Our goal is to find, among 12 crystals that contain lanthanum, a crystal with an elastic constant C11 of 166 GPa, to within 8 GPa. The elastic constant C11 is calculated with r2SCAN in VASP, one candidate at a time.

Earlier calculations give us the mean nearest-neighbour distance of every candidate, as listed here:

```json
[
  {"candidate": "LaMg3 (Fm-3m)", "mean nearest-neighbour distance (Å)": 3.24},
  {"candidate": "La2O3 (P-4m2)", "mean nearest-neighbour distance (Å)": 2.41},
  {"candidate": "LaP (rock salt)", "mean nearest-neighbour distance (Å)": 3.03},
  {"candidate": "La3Mg (Cu3Au type)", "mean nearest-neighbour distance (Å)": 3.63},
  {"candidate": "La2O3 (P-3m1)", "mean nearest-neighbour distance (Å)": 2.44},
  {"candidate": "LaTlS2 (R-3m)", "mean nearest-neighbour distance (Å)": 3.00},
  {"candidate": "LaIn2Sn (P4/mmm)", "mean nearest-neighbour distance (Å)": 3.32},
  {"candidate": "LaAlPbO4 (I4mm)", "mean nearest-neighbour distance (Å)": 2.10},
  {"candidate": "LaS (rock salt)", "mean nearest-neighbour distance (Å)": 2.94},
  {"candidate": "La3In (Cu3Au type)", "mean nearest-neighbour distance (Å)": 3.59},
  {"candidate": "KLaZr2O6 (P4/mmm)", "mean nearest-neighbour distance (Å)": 2.23},
  {"candidate": "LaAg2 (P6/mmm)", "mean nearest-neighbour distance (Å)": 2.96}
]
```

Earlier results for crystals that contain lanthanum show that those with a larger mean nearest-neighbour distance mostly have a lower elastic constant C11, and we use this to guide the choice.

First up is LaAlPbO4, with an elastic constant C11 of 255 GPa. The result exceeds the target. The next choice, La2O3 (P-3m1), has a larger mean nearest-neighbour distance of 2.44 Å and gives 211 GPa. A straight line through the last two results puts the target at a mean nearest-neighbour distance of about 2.79 Å. Of the crystals left, LaS comes closest with 2.94 Å, and it gives 202 GPa. Too high. LaMg3, whose mean nearest-neighbour distance is 3.24 Å, is larger in mean nearest-neighbour distance and gives 64 GPa. If we draw a straight line through the last two points, the target sits near a mean nearest-neighbour distance of 3.02 Å. The nearest remaining candidate is LaP, at 3.03 Å, which gives 169 GPa. This result is close enough to 166 GPa, which makes it the crystal we were after.